### The biaxial strain in the (0001) plane at which Sc2TaNbSe6 (R3) reaches a set mean nearest-neighbour distance

The task is to find the biaxial strain in the (0001) plane at which the mean nearest-neighbour distance of Sc2TaNbSe6 (R3) reaches 2.654 Å, within 0.001 Å. Calculations with SevenNet-0 in SevenNet answer this. Calculations are available only at 0, +1, +2 and +3 %.

The first run is at 0 %. It gives 2.645 Å. A result that is too low calls for a change of setting. The change is chosen because stretching a crystal usually moves its atoms apart. +2 % is taken next. It yields 2.654 Å. The tolerance is met. The search took two runs in total.